**Selecting from crystals that contain hafnium by band gap**

Which of 9 crystals that contain hafnium has a band gap of 0.921 eV, within 0.040 eV? We calculate the band gap one candidate at a time with optB88-vdW in Quantum ESPRESSO 7.5. The crystal structures were relaxed beforehand with PBE+D3(BJ).

Below, each candidate is listed with its mean atomic mass, which we already know.

```
candidate,structure,mean atomic mass (u)
ZrHfGe2O8,Pmm2,45
HfTaSe4,P2/m,113
HfTe2,CdI2 type,145
HfSnP2I2,Pm,102
ZrHfI2N2,R3m,92
HfS2,CdI2 type,81
Hf3Se2S4,P-3m1,91
HfPtS4,P2/m,84
HfTeSe,P3m1,128
```

Among crystals that contain hafnium, a higher mean atomic mass has mostly gone with a smaller band gap in earlier results, which helps us decide what to try. For HfPtS4, the first candidate, we obtain 0.664 eV. We need to go up, so we try a lower mean atomic mass: HfS2 at 81 u, which gives 0.896 eV. That meets the target of 0.921 eV, and this crystal is the one we were after.